# Setting the share of In replaced by Ga to match a wanted formation energy for AlIn5Sb6 (Pm)

This search looks for the share of In replaced by Ga that brings the formation energy of AlIn5Sb6 (Pm) to −0.0917 eV/atom within 0.0006 eV/atom, using VASP with LDA. The set of settings that can be run is fixed to 0, 40, 60, 80 and 100 %.

Our first setting is 40 %, which gives −0.0900 eV/atom.

That is too high, and one run does not tell us which way to go, so we try 0 % next. It gives −0.0848 eV/atom.

Drawing a straight line through the last two points puts the target near 53 %. We run at 60 %, the closest setting we can use, and get −0.0914 eV/atom.

This is within the tolerance of the target, so the search stops here.